## Screening crystals of space group R-3m by mean nearest-neighbour distance

Among 12 crystals of space group R-3m, we look for one with a mean nearest-neighbour distance of 1.9170 Å, to within 0.0500 Å. Each candidate is calculated in turn with optB88-vdW, using CP2K 2026.2. The mean atomic mass is already known for each candidate, as listed below.

\begin{tabular}{lr}
\hline
candidate & mean atomic mass (u) \\
\hline
NaInS2 & 50.48 \\
Bi2Te2Se & 150.43 \\
LuTlS2 & 110.87 \\
NaInSe2 & 73.94 \\
ZrIN & 77.38 \\
Ca2N & 31.39 \\
MgCN2 & 16.08 \\
CsLaS2 & 83.98 \\
Hf2SiC & 99.27 \\
ZrNCl & 46.89 \\
LuTlSe2 & 134.32 \\
LaTlTe2 & 149.62 \\
\hline
\end{tabular}

Among crystals of space group R-3m, a higher mean atomic mass has mostly gone with a larger mean nearest-neighbour distance in earlier results. We use this to decide which candidate to try. First we calculate NaInS2 and obtain 2.7349 Å. Too high. The next candidate, MgCN2, has a lower mean atomic mass of 16.08 u and gives 1.4835 Å. A straight line through the last two results puts the target at a mean atomic mass of about 28.00 u. Of the remaining candidates, Ca2N comes nearest (31.39 u), and it gives 2.4221 Å. After three runs, the search ends without a match. Going by the results so far and the rule we used to guide the search, the crystal we want should have a mean atomic mass between 16.08 u and 31.39 u. None of the untried candidates lies in that interval. The closest result was that of MgCN2, at 1.4835 Å.